The task: find the share of Ge replaced by C at which SiGe (Cmc2_1) has a mean nearest-neighbour distance of 1.828 Å, to within 0.030 Å. We compute with PBEsol in GPAW. Only 0, 16.7, 66.7, 75 and 100 % are available as settings for the runs.

We begin with 66.7 %. The result is 1.922 Å. This exceeds the target, and one point cannot tell the direction. A second run at 75 % gives 1.845 Å. We accept this result, since it falls within the tolerance around the target 1.828 Å. The search ends after two runs.